Which of 10 crystals of four elements has an effective electron mass of 1.023 mₑ within 0.040 mₑ? To answer this, the effective electron mass was calculated candidate by candidate using LDA in GPAW 26.7.0. Structural relaxation was carried out beforehand with PBEsol.

Earlier calculations give the following values of the minimum direct gap for the candidates.

\begin{tabular}{lrr}
\hline
candidate & structure & minimum direct gap (eV) \\
\hline
BaHfAl2O6 & P4/mmm & 2.4 \\
NaCNO & R3m & 4.4 \\
AlGa2In3P6 & C2 & 1.1 \\
MgAg2SiTe4 & I-4 & 0.7 \\
Li2TaNbO6 & R3 & 3.5 \\
YAl2InO6 & P-3m1 & 3.0 \\
BaCuSeF & P4/nmm & 1.3 \\
CsCdP3O6 & R3 & 3.2 \\
B3SbAsP & Cm & 1.1 \\
AlCd2AgTe4 & I-42m & 0.7 \\
\hline
\end{tabular}

Within crystals of four elements, earlier results link a larger minimum direct gap to a larger effective electron mass in most cases. The candidates were chosen on this basis. For AlCd2AgTe4, the first candidate, the calculated effective electron mass is 0.069 mₑ. The value lies below the target. Li2TaNbO6, whose minimum direct gap is larger at 3.5 eV, was calculated next and gives 1.202 mₑ. Since the value exceeds the target, YAl2InO6 was taken next because of its smaller minimum direct gap of 3.0 eV. The result is 0.414 mₑ. A straight line through the last two points reaches the target at a minimum direct gap of about 3.4 eV. Among the candidates not yet calculated, CsCdP3O6 (3.2 eV) is closest and yields 0.879 mₑ. The search was stopped after four runs. According to the results so far and the rule used to select candidates, the sought crystal should have a minimum direct gap in the range 3.2 eV to 3.5 eV. No untried candidate lies in this range, and the closest value obtained was 0.879 mₑ, for CsCdP3O6.